# Searching point defects in crystals that contain barium for a chosen change in volume per atom

The question was which of 9 point defects in crystals that contain barium had a change in volume per atom of −0.68 %, within 0.08 %. We calculated the change in volume per atom one candidate at a time, with PET-MAD-S 1.6 in UPET 0.3.1.

From earlier calculations we already had the distance to the site's neighbours of each candidate, listed below.

| candidate | crystal structure | defect | mean distance to neighbours (Å) |
|---|---|---|---|
| BaTiO3 | P4mm | 12.5% Sr | 2.80 |
| BaGaGeH | Cm | 11.1% La, +4.5% biaxial strain in the (11-20) plane | 2.42 |
| BaAgAs | P6_3/mmc | Zn-doped, cell of 24 atoms | 2.55 |
| BaYAgTe3 | Cmcm | As-doped, cell of 36 atoms | 2.76 |
| Ba2SrSi6 | P-1 | Rb-doped, cell of 36 atoms | 3.72 |
| Ba2Ge | Pnma | 12.5% Sr | 3.29 |
| BaSr2Ti3O9 | P-3m1 | Nb-doped, cell of 30 atoms | 1.99 |
| BaAl4 | I4/mmm | In-doped, −1.5% biaxial strain in the (001) plane, cell of 25 atoms | 2.79 |
| BaSnO3 | cubic perovskite | In-doped, cell of 40 atoms | 2.13 |

We relied on a trend from earlier results for point defects in crystals that contain barium: a larger distance to the site's neighbours mostly came with a smaller change in volume per atom.

The search began with BaTiO3 with 12.5% Sr, at −1.00 %. With the result below the target, we chose Zn-doped BaAgAs, which had a smaller distance to the site's neighbours at 2.55 Å, and got −0.21 %. A straight line through the last two results put the target at a distance to the site's neighbours of about 2.70 Å. Of the crystals left, As-doped BaYAgTe3 came nearest, with 2.76 Å, and it gave −0.65 %. So this crystal was the one, and the search ended.